Effect of pressure on the mean nearest-neighbour distance of Ti2CuAuSi4 (P-4m2)

The target is a mean nearest-neighbour distance of 2.54 Å for Ti2CuAuSi4 (P-4m2), within 0.01 Å. To find the pressure that gives it, runs with r2SCAN in the unnamed plane-wave code were made. Runs are restricted to 0, 5, 10 and 15 GPa, and no intermediate settings can be computed.

The search begins at 0 GPa, which gives 2.58 Å. So far the value is too high. Since pressure usually brings the atoms closer together, the next setting lies on the side that corrects this, and 10 GPa gives 2.54 Å. The target of 2.54 Å is met within the tolerance, and no further runs are needed.